The search runs over 10 crystals of space group Cm. The target band gap is 0.87 eV, within 0.10 eV. One candidate at a time gets a PBEsol calculation in Quantum ESPRESSO.

Before any run, we have the mean atomic mass of each candidate. It is listed below.

```
candidate    mean atomic mass (u)
AlGaSe3                      66.7
HfAlGaMoO8                   41.6
HfIn2GeO7                    53.9
Al2GaInS6                    43.1
In4SbAs2P                    95.2
CaHf2ZnO4F4                  50.2
TaNbSe5                      95.5
GaIn5As5N                    86.0
AlGa9In2N12                  43.8
YSc3AlN5                     32.1
```

Here is a rule of thumb for crystals of space group Cm. When the mean atomic mass is higher, the band gap is mostly smaller. Earlier results support this, and we use it to choose.

We calculate GaIn5As5N first and get 0.00 eV. Too low. We move to AlGaSe3, whose mean atomic mass is lower at 66.7 u. That gives 0.69 eV. The result is too low, so the next mean atomic mass should be lower. HfIn2GeO7 has 53.9 u. It gives 2.52 eV. Let me write down the range: 53.9 u to 66.7 u. That is where the mean atomic mass of the crystal we want should fall, given the rule and the results so far. Next to it go the untried candidates. None of them fits inside the range. The search closes after three runs, with AlGaSe3 nearest at 0.69 eV.